To determine the pressure that gives Ba3ZnP2O (P4/mmm) a band gap of 1.300 eV (within 0.020 eV), I performed calculations with G0W0@r2SCAN in VASP. The geometries come from an earlier relaxation with HSE06. The available data are limited to the settings 0, 1.5, 3 and 4.5 GPa.

The first run, at 0 GPa, gives 1.403 eV. I began at one end of the range of settings, and the result there was too high. All remaining candidates lie on the opposite side, so the second run uses 1.5 GPa. It gives 1.300 eV. This lies within the tolerance of the target, so I end the search here, after two runs.